### Screening of crystals of space group R3m for a target minimum direct gap

Among 12 crystals of space group R3m, a crystal with a minimum direct gap of 0.275 eV within 0.060 eV is sought. The candidates are calculated one after another with LAK in VASP 6.6.1. The geometries used here had been obtained beforehand by relaxation with PBE+D3(BJ).

The mean atomic mass is already known for each candidate and is listed in the following table.

| candidate | mean atomic mass (u) |
|---|---|
| BiSbTeSe2 | 123 |
| InS | 73 |
| Sb3AsTe5S | 111 |
| GaBiTeSe2 | 113 |
| AlBiTeSe2 | 104 |
| BiSbTe3 | 143 |
| BiSbSe3 | 114 |
| BiSb3S6 | 77 |
| WMoS4 | 68 |
| ZrSeS | 67 |
| MoAsF | 63 |
| InBiTeSe2 | 122 |

The choice of candidates was guided by earlier results for crystals of space group R3m, according to which those with a higher mean atomic mass mostly show a smaller minimum direct gap.

The first crystal examined is WMoS4, and its minimum direct gap is 1.700 eV. The value is too high, and BiSbTeSe2, having a higher mean atomic mass of 123 u, is therefore examined. It gives 0.710 eV. To lower the result, a crystal with a higher mean atomic mass is selected: BiSbTe3 (143 u). Its calculation yields 0.251 eV. The search ends with BiSbTe3, whose value of 0.251 eV satisfies the target, after three runs.